# The pressure that gives BaHf2PbO6 (P4/mmm) a chosen lattice parameter a

The question here is at which pressure the lattice parameter a of BaHf2PbO6 (P4/mmm) reaches 4.1232 Å, within 0.0030 Å. It is answered with r2SCAN+rVV10 calculations in the unnamed code. For this question the available runs cover 0, 2.5, 5 and 7.5 GPa only.

The search begins at 0 GPa, where the result is 4.1437 Å.

So far the result is too high. It is known that pressure usually shortens the lattice parameters, so 2.5 GPa is the natural next step, and it gives 4.1250 Å.

The result lies within the allowed deviation from the target, so the search ends after two runs.